At which pressure does the lattice parameter a of Mg2SnO4 (spinel) reach 8.4112 Å, to within 0.0080 Å? Calculations with PBEsol in VASP 6.6.1 are used to find out. Runs are possible at 0, 2.5, 5 and 10 GPa and at no other settings.

At 0 GPa, the starting point, the result is 8.5803 Å. As things stand the result is too high. We know that pressure usually shortens the lattice parameters, and this points towards 2.5 GPa. That setting gives 8.5348 Å. A straight line through the last two runs reaches the target at about 9.3 GPa. The nearest available setting is 10 GPa, which gives 8.4162 Å. The value lies inside the tolerance, so the search finishes with three runs.